The goal is to find the biaxial strain in the (010) plane at which the mean nearest-neighbour distance for Si3GeSn4 (Pmm2) comes to 2.580 Å, within 0.002 Å. I ran GFN1-xTB calculations in tblite 0.8.0 at several settings. Runs are limited to -2.4, -1.2, 0, +1.2 and +2.4 %, and no other settings are available.

At -2.4 %, the first calculation comes out at 2.541 Å. As the value is too low and stretching a crystal usually moves its atoms apart, the search shifts to 0 %. That run gave 2.560 Å. The linear estimate from the last two runs is about +2.5 %. I used the nearest available setting, +2.4 %, and got 2.581 Å. That sits within the tolerance of the target, so no further runs are needed. Total: three runs.